The task in this entry is to find the pressure at which the lattice parameter c of CoNiPt2Si2 (R3m) comes to 17.6818 Å, with a tolerance of 0.0200 Å. I use r2SCAN in VASP 6.6.1. I can only run calculations at the following settings: 0, 3, 6 and 12 GPa.

The run at 0 GPa comes first and gives 17.7465 Å. The value so far is too high. Since pressure usually shortens the lattice parameters, I move to 6 GPa, which gives 17.5252 Å. On a straight line through the last two runs the target lies at about 1.8 GPa, so I go to 3 GPa, the nearest setting on offer. It gives 17.6328 Å. Since the settings 0 GPa and 3 GPa are adjacent and bracket 17.6818 Å without either coming within the tolerance, no setting satisfies the target. I take 3 GPa, with 17.6328 Å, as the closest result. Linear interpolation between the two suggests about 1.7 GPa.

For reference, here are all the runs described so far, in the order they were made.

```
pressure (GPa)    c (Å)
0               17.7465
6               17.5252
3               17.6328
```